**Crystals that contain selenium with a specified band gap**

Problem: which of 12 crystals that contain selenium has a band gap of 0.961 eV within 0.030 eV? The band gap is calculated one candidate at a time with optB88-vdW in Quantum ESPRESSO. The geometries were taken from a prior relaxation with rev-vdW-DF2. Values of mean atomic mass, already known for all candidates, are as follows.

```
candidate    structure  mean atomic mass (u)
MoTeSe           P-6m2                100.84
ZrWMo2Se8         Pmm2                 91.56
HfTiSe4          P-3m1                 90.37
Pb2SeS          P4/nmm                131.36
TaMoTe3Se        P-3m1                123.11
Ge2SeS          Pmc2_1                 64.07
Hf2PtSe4S2        P3m1                103.56
ScGe2SbSe5        P3m1                 78.54
WMo3Se8           Pmm2                 91.95
Ge2SeS          Pmn2_1                 64.07
Ta2W2Te3Se5       P3m1                125.60
WMoTe3Se         P-3m1                123.59
```

In earlier results for crystals that contain selenium, the band gap mostly falls as the mean atomic mass rises: a higher mean atomic mass goes with a smaller band gap. The candidates are chosen accordingly.

Run 1: ScGe2SbSe5, 0.636 eV. The result falls short of the target. The next candidate has a lower mean atomic mass: Ge2SeS (Pmc2_1) (64.07 u), giving 0.967 eV. This crystal is the one sought, and the search ends after two runs.